At which biaxial strain in the (110) plane does the minimum direct gap of SrS (rock salt) reach 2.855 eV, within 0.006 eV? We answer this with PBE calculations in VASP. The choice of setting is limited to 0, +1.2, +2.4 and +3.6 %.

The search begins at +1.2 %, which gives 2.934 eV. This lies above the target. A second setting, 0 %, is tried to find the direction. The result is 2.968 eV. From a straight line through the last two points, the target lies at about +4.0 %. The run at +3.6 % gives 2.851 eV. That is close enough to 2.855 eV. No further runs are needed.